Tuning the mean nearest-neighbour distance of Lu3YNi4Sb4 (P-43m) by pressure

The aim was to find the pressure at which the mean nearest-neighbour distance of Lu3YNi4Sb4 (P-43m) came to 2.6915 Å, within 0.0040 Å. The runs used MACE-MPA-0 in MACE. Only a fixed set of settings was available for the simulations: 0, 3, 6, 9 and 12 GPa.

A first calculation at 0 GPa yielded 2.7121 Å.
With the current value too high, the search drew on a basic fact: pressure usually brings the atoms closer together. Following it, the next run was made at 3 GPa and gave 2.6888 Å.
This matched 2.6915 Å closely enough, and the search was complete.